## The minimum direct gap of MgZnSe2 (R-3m) and the strain along [0001] under uniaxial stress that delivers it

At what strain along [0001] under uniaxial stress does the minimum direct gap of MgZnSe2 (R-3m) reach 0.58 eV, to within 0.01 eV? Calculations with PBEsol in ABINIT 10.8.3 answer the question. The calculations can only be run at a fixed set of settings, however: -3.6, -2.4, -1.2 and 0 %.

The first run, at 0 %, gives 0.61 eV.

The search began at an extreme setting, and the result came out too high. That leaves settings on one side only. Trying -2.4 % next gives 0.52 eV.

If the last two results are joined by a straight line, the target lies at about -0.8 %. The nearest setting available, -1.2 %, gives 0.57 eV.

That lies within the tolerance, and no further runs are needed.